**Among aluminium-doped crystals that contain sulfur, a crystal with the wanted maximum gap near the Fermi level**

The task is to find, among 9 aluminium-doped crystals that contain sulfur, a crystal with a maximum gap near the Fermi level of 0.357 eV within 0.020 eV. We calculate one candidate after another with PBE+D3(BJ), using VASP.

The following table shows the distance to the site's neighbours of the candidates, which earlier calculations provide.

| candidate | crystal structure | defect | mean distance to neighbours (Å) |
|---|---|---|---|
| MoSeS | P-6m2 | Al-doped, cell of 24 atoms | 2.42 |
| PtSnS4 | P2/m | Al-doped, cell of 24 atoms | 2.43 |
| Sn2SeS3 | Cm | Al-doped, cell of 24 atoms | 2.47 |
| PtSnSe2S2 | P2/m | Al-doped, cell of 24 atoms | 2.52 |
| Sn4Se3S5 | P3m1 | Al-doped, cell of 36 atoms | 2.47 |
| GaIn3S4 | P3m1 | Al-doped, cell of 32 atoms | 2.40 |
| Ga3InS4 | P3m1 | Al-doped, cell of 32 atoms | 2.35 |
| Sn3Se2S4 | P-3m1 | Al-doped, cell of 36 atoms | 2.48 |
| ZrSn2Se5S | P3m1 | Al-doped, cell of 36 atoms | 2.59 |

Among aluminium-doped crystals that contain sulfur, a larger distance to the site's neighbours mostly goes with a smaller maximum gap near the Fermi level, according to earlier results. This guides which candidate I pick next.

For the first candidate, Al-doped Sn3Se2S4, we obtain 0.668 eV. To bring the result down, we look for a crystal with a larger distance to the site's neighbours. Al-doped PtSnSe2S2, at 2.52 Å, gives 0.345 eV. The search stops here, after two runs, because this crystal meets the target closely enough.